**Screening crystals that contain antimony by mean nearest-neighbour distance**

Among 14 crystals that contain antimony, the aim was a mean nearest-neighbour distance of 3.1765 Å to within 0.0500 Å. Each candidate was calculated in turn with PBE in VASP 6.6.1. For guidance, the mean atomic mass was already available for every candidate, as listed.

| candidate | mean atomic mass (u) |
|---|---|
| Al2GaInSb4 (Pm) | 90.7 |
| AlIn5Sb4N2 (P3m1) | 93.0 |
| SnSb (I4mm) | 120.2 |
| AlGa3Sb2As2 (Fmm2) | 78.7 |
| Pb2SbBr (P4/mmm) | 154.0 |
| MnFeSb2O6 (R3) | 45.0 |
| InBSbN (R3m) | 65.3 |
| Mn2CoAgSb2 (R3m) | 86.7 |
| Fe2BSb (P2_1) | 61.1 |
| BaSb2 (C2/m) | 127.0 |
| AlBSbP (P3m1) | 47.6 |
| Pd3Rh3Bi5Sb (Cm) | 149.6 |
| PbSb2Te4 (I-4m2) | 137.3 |
| HfSb (CsCl type) | 150.1 |

For crystals that contain antimony, a higher mean atomic mass had mostly come with a larger mean nearest-neighbour distance in earlier results, so the search followed that trend.

We started with HfSb, which gave 3.0702 Å. The result was below the target, so Pb2SbBr came next, at a higher mean atomic mass of 154.0 u. It gave 3.1813 Å. This was the crystal being looked for, and the search ended there.